### Which of the crystals that contain tantalum reaches a given maximum zone-centre phonon frequency without LO shift

We calculate the maximum zone-centre phonon frequency without LO shift of 11 crystals that contain tantalum one by one with PET-OMat-S in UPET until one reaches 697 cm⁻¹ within 20 cm⁻¹. The table below collects the mean nearest-neighbour distance of every candidate from earlier calculations.

```
candidate              mean nearest-neighbour distance (Å)
TaVIr (Pnma)                                         2.502
Ti3Ta3Si2C4 (P3m1)                                   2.245
TaGaPt (half-Heusler)                                2.625
TiTaO4 (Pmmm)                                        2.004
Ta3SiGe4 (P-43m)                                     2.470
Ti2TaAl8W (Imm2)                                     2.703
TaV7N8 (Fmm2)                                        2.064
TaAl4Co (R-3m)                                       2.498
LiTa3 (Pm-3n)                                        2.657
ZrTa3C4 (Pmmm)                                       2.249
Ti2TaVSi4 (Pmmm)                                     2.553
```

Earlier results for crystals that contain tantalum show that those with a larger mean nearest-neighbour distance mostly have a lower maximum zone-centre phonon frequency without LO shift. This guides the choice of candidates.

We begin with Ti2TaVSi4, which gives 401 cm⁻¹. To bring the result up, we take a crystal with a smaller mean nearest-neighbour distance, namely ZrTa3C4 at 2.249 Å. Its result is 655 cm⁻¹. A straight line through the last two results crosses the target at a mean nearest-neighbour distance near 2.199 Å. We therefore calculate Ti3Ta3Si2C4, whose mean nearest-neighbour distance of 2.245 Å is closest, and get 654 cm⁻¹. The result for Ti3Ta3Si2C4 moves away from the target, against the rule of thumb, so the mean nearest-neighbour distance does not decide the matter on its own. To bring the result up, we take a crystal with a smaller mean nearest-neighbour distance, namely TaV7N8 at 2.064 Å. Its result is 716 cm⁻¹. The result matches the target within the tolerance, which identifies this crystal as the one sought.